The pressure at which Si3Sn (P3m1) reaches a target lattice parameter a

We look for the pressure at which the lattice parameter a of Si3Sn (P3m1) reaches 3.9650 Å within 0.0030 Å, and answer this with PBEsol calculations in GPAW 26.7.0. The available settings are 0, 1, 2 and 3 GPa, and no others.

Our first run uses 2 GPa and returns 3.9801 Å. The value so far is too high. Since pressure usually shortens the lattice parameters, the next run moves to 3 GPa, which gives 3.9637 Å. This is close enough to the target of 3.9650 Å, which ends the search after two runs. By interpolation, we estimate that exactly 3.9650 Å lies at about 2.92 GPa.